Bi2Se3 (R-3m): finding the right share of Se replaced by S for a target lattice parameter a

So for Bi2Se3 (R-3m), we're looking for the share of Se replaced by S where the lattice parameter a comes out at 7.139 Å, within 0.010 Å. The runs are SevenNet-l3i5+D3(BJ), done in SevenNet. We can't pick any setting we like. We can run at 0, 16.7, 50, 83.3 and 100 %, and only there.

First run: 100 %. Result: 6.954 Å. The first run used the extreme setting. Its value came out too low. That leaves one direction. We try 50 % and get 7.033 Å. That step went the right way, but not far enough. So we go further, to 16.7 %. We get 7.141 Å. That is within the tolerance. We stop here. For exactly 7.139 Å, interpolation between the runs gives about 17.3 %.